### Finding a crystal with a given minimum direct gap among crystals that contain selenium

The target is a minimum direct gap of 0.886 eV, with a tolerance of 0.060 eV, and the candidates are 11 crystals that contain selenium. Their minimum direct gap is calculated one by one with PBE in FLEUR.

The mean atomic mass of every candidate is already known and is listed in the following table.

\begin{tabular}{lrr}
\hline
candidate & structure & mean atomic mass (u) \\
\hline
NaBiSe2 & R-3m & 97.5 \\
Ba4Se3S & Pm-3m & 102.3 \\
ZnPb3Se2S2 & I4/mmm & 113.6 \\
Pb2TeSe & P4/mmm & 155.2 \\
Pb6TeSe4S & P-6m2 & 143.2 \\
Mg3ZnSe2S2 & I4/mmm & 45.0 \\
ZnCdSe2 & R3m & 83.9 \\
ZnGa2Se4 & I-4 & 74.4 \\
ZnCdSe2 & P3m1 & 83.9 \\
Zn5TeSe4 & I-4m2 & 77.0 \\
Mg4Se3S & Pm-3m & 45.8 \\
\hline
\end{tabular}

The choice was guided by a trend seen in earlier results for crystals that contain selenium, namely that a higher mean atomic mass mostly comes with a smaller minimum direct gap.

The search begins with Mg3ZnSe2S2, for which the calculation gives 1.212 eV. As this is above the target, the next candidate is ZnGa2Se4, whose mean atomic mass of 74.4 u is higher. Its calculation yields 1.392 eV. For ZnGa2Se4, the value moved away from the target rather than towards it. The mean atomic mass therefore does not determine the outcome on its own, and the search goes on. Since the result lies above the target, the next candidate should have a higher mean atomic mass. This is Ba4Se3S, with 102.3 u, and its calculation gives 2.066 eV. The calculation for Ba4Se3S departs from the expected trend and moves away from the target. This indicates that other factors besides the mean atomic mass play a part. The search continues with the remaining candidates. Since the result lies above the target, the next candidate should have a higher mean atomic mass. This is Pb2TeSe, with 155.2 u, and its calculation gives 0.240 eV. A straight line through the last two results puts the target at a mean atomic mass of about 136.5 u. Of the remaining candidates, Pb6TeSe4S comes nearest, with 143.2 u, and it gives 0.892 eV. This crystal is therefore the one that was sought, found after five runs.